The question addressed here is which of 8 crystals that contain bromine reaches a mean nearest-neighbour distance of 1.4097 Å, with a tolerance of 0.0200 Å. It is answered by calculating the mean nearest-neighbour distance with r2SCAN in VASP, candidate by candidate.

For all candidates, the mean atomic mass is available in advance, as shown below.

```
candidate   structure  mean atomic mass (u)
CaBrCl           Cmmm                  51.8
CsPbI2Br         Pmmm                 134.8
Cs2SnPbBr6     I4/mmm                 107.1
NaSr2SiBr        P4mm                  61.2
AgBr             Cmcm                  93.9
Ag4BrCl3        P-43m                  77.2
MnH4BrClO2         Cm                  22.9
Ag3SBr           Fmm2                  87.1
```

Previous results for crystals that contain bromine suggest that the mean nearest-neighbour distance is mostly larger when the mean atomic mass is higher, and the candidates are chosen accordingly. For the first candidate, NaSr2SiBr, the calculation yields 2.9948 Å. Too high, so MnH4BrClO2 is tried next, with a lower mean atomic mass of 22.9 u. Its result is 1.3972 Å. The result is within the tolerance, and the search ends with this crystal.